The search covers 9 crystals of the CsCl type, looking for a lattice parameter a of 4.090 Å with a tolerance of 0.020 Å. Each candidate is calculated separately with BLYP+D3(BJ) in the unnamed code. Each candidate comes with a known mean atomic mass, listed here.

```
candidate	mean atomic mass (u)
TiNi	53
LiPb	107
NaCl	29
HfPd	142
AlIr	110
AlNi	43
TiCo	53
TiPd	77
PbTe	167
```

Earlier results show a trend among crystals of the CsCl type: the mean atomic mass and the lattice parameter a mostly rise together, so a higher mean atomic mass points to a larger lattice parameter a. The candidates are chosen accordingly.

Calculation starts with TiNi, whose lattice parameter a comes out at 2.945 Å.

Since the result falls short of the target, the next choice is PbTe, whose mean atomic mass of 167 u is higher. It yields 4.078 Å.

This crystal meets the target of 4.090 Å, so the search ends after two runs.